The question is at which share of Ti replaced by Nb the density of TiAl3 (Cu3Au type) reaches 4.03 g/cm³, within 0.06 g/cm³. I answered it with r2SCAN calculations in VASP. The available settings for runs are 0, 25, 50, 75 and 100 %, and no others.

The first setting is 75 %. The result is 4.33 g/cm³. The value lies above the target. To learn which way to go, a second run was made at 50 %, giving 4.04 g/cm³. The result is within the tolerance. The search is finished after two runs.